## Solution: choosing the share of Al replaced by In that gives Al3GaO6 (R3) its wanted refractive index

Sought is the share of Al replaced by In that brings the refractive index of Al3GaO6 (R3) to 2.156, to within 0.020, as calculated with PBEsol in VASP 6.6.1. Runs can be done only at 0, 33.3, 66.7 and 100 %.

Run one is made at 100 % and gives 2.228. At the outermost setting the value was already too high. The remaining settings therefore all lie on one side, and 33.3 % comes next, giving 1.988. The straight line through the last two points meets the target near 80 %. Next, then, is 66.7 %, with 2.107. As the target of 2.156 sits between the results of the neighbouring settings 66.7 % and 100 % and neither is within the tolerance, no setting fits. 66.7 % is the closer of the two, at 2.107. Drawing a straight line between the two results, the target would be met at about 80 %.